We have 9 crystals of space group Pmn2_1 that contain boron. We want one whose formation energy is −0.24 eV/atom, give or take 0.04 eV/atom. Candidates are calculated one by one with PBEsol in GPAW. Each candidate's volume per atom is already known from earlier work. Here they are.

| candidate | volume per atom (Å³) |
|---|---|
| CoNiB2 | 7.7 |
| Co2W2BP | 11.0 |
| HgSiB2C | 13.5 |
| CoPdB2 | 8.9 |
| HgGeB2C | 14.5 |
| CdGeB2C | 13.7 |
| FeCoB2 | 7.7 |
| ZnGeB2C | 12.4 |
| FeNiB2 | 7.7 |

Earlier work on crystals of space group Pmn2_1 that contain boron helps here. In those crystals, the formation energy mostly rises as the volume per atom rises. So we pick candidates accordingly. The first candidate is HgSiB2C. Its formation energy comes out at 0.43 eV/atom. Too high. The next candidate should have a smaller volume per atom. We take CoPdB2 (8.9 Å³), which gives −0.23 eV/atom. This is the crystal we were looking for.